**Finding a target effective hole mass among crystals that contain oxygen**

Our goal is an effective hole mass of 2.98 mₑ, within 0.10 mₑ, among 10 crystals that contain oxygen. We run optB88-vdW in VASP 6.6.1 on one candidate at a time. All structures used here were first relaxed with PBEsol. Here are the band gaps of the candidates, all from earlier calculations.

```
candidate          band gap (eV)
BaZrB2O6 (R-3)              4.43
ScInSi2O7 (C2)              3.66
Hf2SnO6 (P-3m1)             2.72
CaTi2SnO6 (Pmm2)            1.82
BaSO3 (Pnma)                4.67
LaNbSn2O6 (Fm-3m)           1.25
SiGe3O8 (C2/m)              2.20
SrCa3O4 (C2/m)              3.55
Al2O3 (C2/m)                4.70
Ba3Ti2PbO9 (Cmmm)           1.47
```

For crystals that contain oxygen, earlier results suggest that the band gap and the effective hole mass rise together: a larger band gap mostly means a larger effective hole mass. The choice of candidate follows this rule.

The first candidate is Hf2SnO6, and its effective hole mass comes out as 0.99 mₑ. Since the result is too low, the next candidate should have a larger band gap. We take Al2O3 (4.70 eV) and get 3.97 mₑ. Drawing a straight line through the last two points, we expect the target near a band gap of 4.04 eV. We pick ScInSi2O7 (3.66 eV), the nearest remaining, and get 2.27 mₑ. The last two results give a linear estimate of about 4.09 eV for the band gap. Of the crystals still left, BaZrB2O6 is closest at 4.43 eV. Its result is 3.01 mₑ. With this result, the crystal we were after has been found.